The question here is at which pressure the volume per atom of Al (fcc) reaches 14.698 Å³, within 0.060 Å³. I answer it with calculations using r2SCAN in GPAW 26.7.0. For reference, the settings that can be run are 0, 3, 6 and 9 GPa. Values in between cannot be computed directly.

I start at 0 GPa, which gives 15.937 Å³. So far the result is too high. It is known that pressure lowers the volume per atom. That points to 3 GPa as the next setting, and it gives 15.467 Å³. A linear estimate from the last two points puts the target near 7.9 GPa. I run at 9 GPa, the closest setting, and get 14.700 Å³. With this result inside the tolerance, the search is complete after three runs.

For reference, here are all of these runs in the order they were carried out.

| pressure (GPa) | volume per atom (Å³) |
|---|---|
| 0 | 15.937 |
| 3 | 15.467 |
| 9 | 14.700 |